Finding the pressure at which Ge5Sn3 (P3m1) reaches a target lattice parameter c

We want the pressure at which Ge5Sn3 (P3m1) has a lattice parameter c of 14.0162 Å. A tolerance of 0.0040 Å is allowed. The runs use GFN1-xTB in tblite. Runs are possible only at 0, 0.5, 1 and 2 GPa.

The search begins at 0 GPa, where the value is 14.0335 Å.

The value so far is too high. Since pressure usually shortens the lattice parameters, the next setting is 0.5 GPa. It gives 14.0150 Å.

This meets the target of 14.0162 Å. The search took two runs.

An exact value of 14.0162 Å would need about 0.468 GPa, by interpolation between the runs.